I ask which of 11 crystals of space group Cm has a minimum direct gap of 1.26 eV, within 0.04 eV, and calculate the minimum direct gap for one candidate at a time with PBE+D3(BJ) in the unnamed plane-wave code.

Earlier calculations give the following values of volume per atom for the candidates.

| candidate | volume per atom (Å³) |
|---|---|
| Bi2Sb4Te7Se2 | 31.05 |
| In8TeSe6S | 29.70 |
| Ga2SbBr | 28.43 |
| WMo3Se3S5 | 18.22 |
| Ga6TeSe3S2 | 24.43 |
| Al2SbBr | 27.78 |
| W4Te3S5 | 20.07 |
| Bi3SbTe6 | 33.13 |
| HfSn2SeS5 | 23.06 |
| In2SbBr | 32.89 |
| WMo2S6 | 17.28 |

In earlier results for crystals of space group Cm, crystals with a larger volume per atom mostly had a smaller minimum direct gap. I rely on this when picking the next candidate.

The first candidate is Al2SbBr, and its minimum direct gap comes out as 0.54 eV.

The result stays under the target, so the next candidate should have a smaller volume per atom. For WMo3Se3S5, with 18.22 Å³, I get 1.38 eV.

Drawing a straight line through the two latest results, I expect the target at a volume per atom of roughly 19.59 Å³. Among those left, W4Te3S5, at 20.07 Å³, is nearest, and I obtain 0.99 eV.

The search ends without a match. From the results so far and the rule that guided the search, the wanted crystal should have a volume per atom between 18.22 Å³ and 20.07 Å³, but none of the untried candidates falls in that range. The closest result was that of WMo3Se3S5, at 1.38 eV.